Using strain along [1-100] under uniaxial stress to steer In6Sb2P3N (P3m1) toward a chosen volume per atom

At which strain along [1-100] under uniaxial stress does the volume per atom of In6Sb2P3N (P3m1) reach 26.665 Å³, within 0.010 Å³? We answer this with r2SCAN calculations in VASP 6.6.1. Only the settings -2.4, -1.6, -0.8 and 0 % are available, so the search is limited to these values.

Run one is at 0 %. It gives 26.827 Å³. The value so far is too high. Since stretching a crystal usually gives it more volume, we move to -0.8 %, which gives 26.749 Å³.

A straight line through the last two runs reaches the target at about -1.66 %. The nearest available setting is -1.6 %, which gives 26.668 Å³. This meets the target of 26.665 Å³ within the tolerance. The search is complete.